Using LAMMPS and Stillinger-Weber, we sought the strain along [001] under uniaxial stress at which the volume per atom of Cd5SeS4 (Imm2) comes to 25.52 Å³, with a tolerance of 0.03 Å³. No setting other than -2.4, -1.2, 0, +1.2 and +2.4 % can be run.

The run at +2.4 % comes first and gives 25.67 Å³. 0 % is run next, because the value is too high and stretching a crystal usually gives it more volume. It gives 25.38 Å³. A straight line through the last two runs reaches the target near +1.2 %. The nearest available setting, +1.2 %, gives 25.52 Å³. That is within tolerance, so no further run is needed. The search took three runs.